### Finding the biaxial strain in the (001) plane that gives ZrPtSi2 (Pmn2_1) a target volume per atom

Using PBEsol in the unnamed plane-wave code, we looked for the biaxial strain in the (001) plane at which the volume per atom of ZrPtSi2 (Pmn2_1) equals 15.29 Å³ to within 0.03 Å³. Because runs can only be done at -1.2, 0, +1.2 and +2.4 %, the question has to be settled at one of these settings.

The search begins at +2.4 %, where the value is 15.88 Å³.
Our current value is too high. Physics points the way here: stretching a crystal usually gives it more volume. Following that, we moved to 0 % and obtained 15.46 Å³.
A straight line through the last two runs reaches the target at about -1.0 %. The nearest available setting is -1.2 %, and it gives 15.28 Å³.
That is close enough to the target of 15.29 Å³, and no further runs are needed.